At which biaxial strain in the (010) plane does the density of In6Te2Se3S (Cm) reach 5.75 g/cm³, within 0.02 g/cm³? Calculations with PBE+D3(BJ) in VASP 6.6.1 answer this. The available settings are limited to -4.5, -3, -1.5 and 0 %.

The search starts at −1.5 %, which gives 5.54 g/cm³. So far the value was too low. The next setting, −4.5 %, lies on the side indicated by the fact that stretching a crystal usually lowers its density. Its result was 5.76 g/cm³. This is within the tolerance. The search ends after two runs. By interpolation, the value of exactly 5.75 g/cm³ corresponds to about −4.36 %.